## A target substitution energy among point defects in crystals that contain lead

We have 10 point defects in crystals that contain lead and want the one whose substitution energy is 2.36 eV, give or take 0.10 eV. Using HSE06 in the unnamed plane-wave code, we compute the substitution energy candidate by candidate.

Earlier calculations give us the distance to the site's neighbours of every candidate, listed below.

\begin{tabular}{lrrr}
\hline
candidate & crystal structure & defect & mean distance to neighbours (Å) \\
\hline
PbTiO3 & P4mm & C-doped, cell of 30 atoms & 2.010 \\
HfPbO3 & R3c & Ag-doped, cell of 30 atoms & 2.672 \\
Ti3Pb2O8 & C2/m & Sb-doped, cell of 26 atoms & 1.978 \\
Sn3PbTe4 & Cmmm & Cl-doped, cell of 32 atoms & 3.229 \\
PbS & rock salt & Ni-doped, cell of 32 atoms & 2.944 \\
PbTe & rock salt & Mg-doped, cell of 32 atoms & 3.094 \\
Mg3Pb4Se4S3 & R3m & Cl-doped, cell of 42 atoms & 3.013 \\
SnPb3Se4 & Pmn2\_1 & Ge-doped, cell of 32 atoms & 3.014 \\
PbSe2 & I4/mcm & S-doped, cell of 24 atoms & 2.233 \\
PbSe & rock salt & Ru-doped, cell of 54 atoms & 2.630 \\
\hline
\end{tabular}

For point defects in crystals that contain lead, earlier results suggest a simple rule: a larger distance to the site's neighbours mostly means a lower substitution energy. We follow it here.

The first candidate is C-doped PbTiO3, and its substitution energy comes out as 8.02 eV.

Above the target, so we choose Ge-doped SnPb3Se4, whose distance to the site's neighbours of 3.014 Å is larger, and obtain 0.99 eV.

A linear estimate from the last two results points to a distance to the site's neighbours of roughly 2.818 Å. The closest remaining candidate is Ni-doped PbS, at 2.944 Å, which gives 0.50 eV.

The result for Ni-doped PbS moved away from the target, against the rule of thumb, so the distance to the site's neighbours is not all that counts. We carry on with the search. Since the result is below the target, we pick Ru-doped PbSe, with a smaller distance to the site's neighbours of 2.630 Å. Result: 2.32 eV.

So this is the crystal we wanted, and the search ends here.